# A crystal with a chosen minimum direct gap among crystals of space group C2/c

Among 11 crystals of space group C2/c, we look for one with a minimum direct gap of 3.7 eV, within 0.1 eV. Each candidate is calculated in turn with PBEsol in Quantum ESPRESSO 7.5.

The table lists the volume per atom of every candidate, taken from earlier calculations.

```
candidate  volume per atom (Å³)
NaMgBO3                    10.0
BiO2                       14.1
CaC2                       15.5
CaSi2O5                    10.0
Zr3HfSe8                   23.1
FeSbO2F2                   13.1
YNbO4                      12.1
BaC2                       22.7
Li2PbO3                    10.7
In2O3                      17.4
FeAs4                      17.9
```

The choice of candidate follows a pattern seen earlier for crystals of space group C2/c. Where the volume per atom is larger, the minimum direct gap is mostly smaller.

The calculation for BiO2, the first candidate, gives 1.2 eV. To raise the result, we choose NaMgBO3, whose volume per atom of 10.0 Å³ is smaller. The calculation gives 3.7 eV. The search stops here, since this crystal meets the requirement. It took two runs.